On the biaxial strain in the (001) plane required for a given minimum direct gap of GaInO3 (Cm)

At which biaxial strain in the (001) plane does the minimum direct gap of GaInO3 (Cm) come to 1.17 eV, within 0.03 eV? Calculations with PBE, carried out in CP2K, are used to answer this. All calculations use crystal structures that had previously been relaxed with PBEsol. A run may be performed at each of the settings 0, +1.2, +2.4 and +3.6 %, but at no other setting.

The initial calculation at 0 % yields 1.55 eV. The first run, at the extreme setting, gave a value that was too high, which leaves only one direction open. The run at +1.2 % comes next and yields 1.37 eV. A straight line through the last two runs reaches the target at about +2.5 %. The nearest available setting is +2.4 %, which gives 1.17 eV. This lies within the tolerance of the target value, and no further runs are needed.

All of the runs discussed above appear in the following table, in chronological order.

| strain (%) | minimum direct gap (eV) |
|---|---|
| 0 | 1.55 |
| 1.2 | 1.37 |
| 2.4 | 1.17 |